### Which pressure brings the volume per atom of Ti3CrCN3 (Cm) to its target value

Using PBEsol in the unnamed code, we searched for the pressure that brings the volume per atom of Ti3CrCN3 (Cm) to 9.08 Å³, with a tolerance of 0.01 Å³. Only the settings 0, 1.5, 3, 4.5 and 6 GPa were available for runs, and no values between them have been computed.

A first run at 1.5 GPa yielded 9.12 Å³. Since pressure lowers the volume per atom, and the value found so far was too high, the search shifted to 4.5 GPa, where the result was 9.04 Å³. Following a straight line through the previous two results, we expected to meet the target at about 3.0 GPa. The closest available setting, 3 GPa, gave 9.08 Å³. That is close enough to the target of 9.08 Å³, and no further runs were needed.